Which of 10 crystals of space group P6/mmm has a transverse speed of sound of 5.161 km/s, within 0.200 km/s? To answer this, the transverse speed of sound is calculated for one candidate at a time with PET-OMAD-S in UPET 0.3.1. For each candidate, the volume per atom is known from earlier calculations and is given here.

| candidate | volume per atom (Å³) |
|---|---|
| SrZn5 | 17.773 |
| SrZn2Cu3 | 16.269 |
| LiPt5 | 17.152 |
| HfB2 | 9.757 |
| VB2 | 7.662 |
| ScB2 | 9.828 |
| YRu3B2 | 12.835 |
| Hf3TiB8 | 9.435 |
| YZr3B8 | 10.469 |
| TaB2 | 9.035 |

For crystals of space group P6/mmm, earlier results indicate that the transverse speed of sound is mostly lower where the volume per atom is larger. This trend guides the choice.

First in line is LiPt5. Its calculated transverse speed of sound is 2.312 km/s. A smaller volume per atom is needed after this low result, and YZr3B8, at 10.469 Å³, is calculated next, giving 5.715 km/s. Since the result exceeds the target, the next candidate is YRu3B2, with a larger volume per atom of 12.835 Å³. Its result is 3.304 km/s. The search ended without a match. Based on the results gathered and the rule that guided the search, the wanted crystal was expected to have a volume per atom between 10.469 Å³ and 12.835 Å³, yet none of the untried candidates fell within that range. The closest result was that of YZr3B8, at 5.715 km/s.